This page records a search for the biaxial strain in the (0001) plane at which the volume per atom of In3AsP2 (P3m1) comes to 26.24 Å³, with a tolerance of 0.06 Å³. All runs use PET-OMat-S+D3(BJ) in UPET. Only the settings -1.5, -0.75, 0, +0.75 and +1.5 % are available for runs.

We start at 0 %, which gives 26.54 Å³. As stretching a crystal usually gives it more volume, and the result so far is too high, −1.5 % is tried next. It yields 25.98 Å³.

A straight line through the last two runs reaches the target at about −0.80 %. The nearest available setting is −0.75 %, which gives 26.25 Å³. That is close enough to the target of 26.24 Å³, and the search stops after three runs.